# Locating the pressure at which Ga2In2Te3Se (Pmm2) reaches a target lattice parameter a

Calculations with MACE-MPA-0 in MACE 0.3.16 determine the pressure at which Ga2In2Te3Se (Pmm2) has a lattice parameter a of 4.17 Å, to within 0.01 Å. Runs are available only at 0, 1.5, 3 and 4.5 GPa.

At 0 GPa the result is 4.25 Å. The value is too high. Since pressure usually shortens the lattice parameters, the next setting is 1.5 GPa, which gives 4.20 Å. A straight line through the last two runs reaches the target at about 2.4 GPa. The nearest available setting, 3 GPa, gives 4.17 Å. This meets the target of 4.17 Å within tolerance, so no further runs are needed.